The aim is to find, among 8 crystals with the rutile structure, a crystal whose transverse speed of sound is 5.06 km/s, to within 0.09 km/s. Candidates are calculated one after the other using PBE in the unnamed code.

Earlier calculations already give the volume per atom for every candidate, as listed here.

<table>
<tr><th>candidate</th><th>volume per atom (Å³)</th></tr>
<tr><td>HfO2</td><td>12.85</td></tr>
<tr><td>VO2</td><td>9.94</td></tr>
<tr><td>NiF2</td><td>11.49</td></tr>
<tr><td>FeF2</td><td>12.49</td></tr>
<tr><td>SiO2</td><td>8.05</td></tr>
<tr><td>GeO2</td><td>9.75</td></tr>
<tr><td>TiO2</td><td>10.65</td></tr>
<tr><td>SnO2</td><td>12.58</td></tr>
</table>

Among crystals with the rutile structure, a larger volume per atom has mostly gone with a lower transverse speed of sound in earlier results. That is a useful guide for picking the next candidate. The first crystal calculated is SnO2. Its transverse speed of sound is 3.56 km/s. The value falls short, so the search turns to TiO2, whose volume per atom is smaller at 10.65 Å³. Its result is 5.13 km/s. That is close enough to 5.06 km/s, which makes this the crystal the search was after.